Which of these 8 crystals that contain zinc has a formation energy of −0.35 eV/atom, within 0.04 eV/atom? The formation energy is calculated with MACE-MPA-0 in MACE 0.3.16, one candidate at a time.

Earlier calculations give the volume per atom of each candidate, listed below.

```
candidate         volume per atom (Å³)
SrZn2SbAs (P3m1)                  25.5
Mg3Zn4CdSe8 (Pm)                  25.8
ZnSO4 (Pnma)                      12.1
ZnIn2SnO6 (R3)                    12.5
Mg2ZnHgS4 (Cm)                    21.6
Zn6TeSO4 (Cm)                     15.5
ZnCdO2 (Pm)                       11.9
MnZn2Te3 (Imm2)                   30.8
```

Among crystals that contain zinc, a larger volume per atom has mostly gone with a higher formation energy in earlier results, and the search uses that as a guide.

1. The search begins with Mg3Zn4CdSe8, at −0.90 eV/atom.
2. Too low. We move to a larger volume per atom and try MnZn2Te3 (30.8 Å³), which gives −0.38 eV/atom.

That matches the target of −0.35 eV/atom, so the search ends here.